# Which pressure gives WSi2 (I4/mmm) the product of resistivity and mean free path I want

At which pressure does the product of resistivity and mean free path of WSi2 (I4/mmm) reach 44.81 ×10⁻¹⁶ Ω m², within 0.20 ×10⁻¹⁶ Ω m²? I answered this with PBEsol calculations in VASP. Runs are possible at 0, 4, 8, 12 and 16 GPa and at no other settings.

The first run, at 12 GPa, gives 43.41 ×10⁻¹⁶ Ω m². That is too low, and one run does not show which way to go, so I tried 16 GPa. It gives 42.27 ×10⁻¹⁶ Ω m².

The linear estimate from the last two points is about 7.1 GPa. I ran the closest available setting, 8 GPa, and got 44.81 ×10⁻¹⁶ Ω m². That is within the tolerance, so the search ends here.